**Finding the shear strain between [001] and [110] at which C (diamond) reaches a target band gap**

The aim is the shear strain between [001] and [110] at which C (diamond) has a band gap of 4.021 eV, to within 0.006 eV. Calculations use PBEsol in the unnamed code. The available settings are 0, +1.12, +2.25 and +3.38 %. No other setting can be run.

The search begins at 0 %, with a result of 4.034 eV.

The first run used the setting at one end of the range, and its result was too high. Only settings on one side remain, so the next run used +1.12 %, which gave 4.006 eV.

The search ends without a match. The target of 4.021 eV lies between the results for 0 % and +1.12 %, which are adjacent settings, yet both miss the tolerance. Of the two, 0 % comes closest with 4.034 eV. Linear interpolation puts the target near +0.5 %.